Which of 9 crystals of three elements has a formation energy of −2.6566 eV/atom, within 0.1000 eV/atom? To answer this, we run vdW-DF-C09 calculations in SIESTA, one candidate at a time.

Earlier calculations supply the mean nearest-neighbour distance for all candidates, and I list them here.

```json
[
  {"candidate": "LaGaAu", "structure": "P6_3/mmc", "mean nearest-neighbour distance (Å)": 2.86},
  {"candidate": "YAl3P4", "structure": "Cm", "mean nearest-neighbour distance (Å)": 2.42},
  {"candidate": "SrZrO3", "structure": "I4/mcm", "mean nearest-neighbour distance (Å)": 2.19},
  {"candidate": "SiPbAs2", "structure": "R3m", "mean nearest-neighbour distance (Å)": 2.48},
  {"candidate": "Zr5C2N3", "structure": "R-3m", "mean nearest-neighbour distance (Å)": 2.30},
  {"candidate": "HfNF", "structure": "half-Heusler", "mean nearest-neighbour distance (Å)": 2.22},
  {"candidate": "BaReO3", "structure": "P6_3mc", "mean nearest-neighbour distance (Å)": 2.18},
  {"candidate": "NiAsS", "structure": "Immm", "mean nearest-neighbour distance (Å)": 2.29},
  {"candidate": "LiLa2Ag3", "structure": "R-3m", "mean nearest-neighbour distance (Å)": 2.94}
]
```

For crystals of three elements, earlier results link a larger mean nearest-neighbour distance to a higher formation energy in most cases, and this guides the choice. For the first candidate, Zr5C2N3, we obtain −1.8090 eV/atom. To bring the result down, we look for a crystal with a smaller mean nearest-neighbour distance. SrZrO3, at 2.19 Å, gives −3.6363 eV/atom. Drawing a straight line through the last two points, we find the target at a mean nearest-neighbour distance of roughly 2.25 Å. We choose HfNF, whose mean nearest-neighbour distance of 2.22 Å lies closest, and obtain −2.7157 eV/atom. That is close enough to −2.6566 eV/atom, and the search ends with this crystal.